# Search among crystals of space group P31m that contain phosphorus for a given Debye temperature

Among 10 crystals of space group P31m that contain phosphorus, the search looks for a Debye temperature of 258.85 K, within 7.00 K. Each candidate is calculated in turn with MACE-MPA-0 in MACE. The mean atomic mass of each candidate is already known:

```
candidate,mean atomic mass (u)
B6P5N,19
Ga6P5N,49
Eu3Zn6AsP5,72
Sc2AlGa3P6,43
Al3B3Sb2PN3,36
Mg3Si2GeP6,32
Al3Ga2InP6,43
Al6As3P2N,39
Mg3SiGe2P3N3,32
Eu3Zn6As5P,84
```

Earlier results show a pattern for crystals of space group P31m that contain phosphorus. Those with a higher mean atomic mass mostly have a lower Debye temperature, which guides the next pick.

For Al6As3P2N, the first candidate, the result is 397.60 K.

Too high. Next comes Ga6P5N, with a higher mean atomic mass of 49 u, giving 385.13 K.

Too high, so next is Eu3Zn6AsP5, with its higher mean atomic mass (72 u). It comes out at 298.35 K.

On a straight line through the last two points, the target lies near a mean atomic mass of 82 u. Eu3Zn6As5P (84 u) is nearest and yields 263.47 K.

With this result the search is complete: this crystal meets 258.85 K.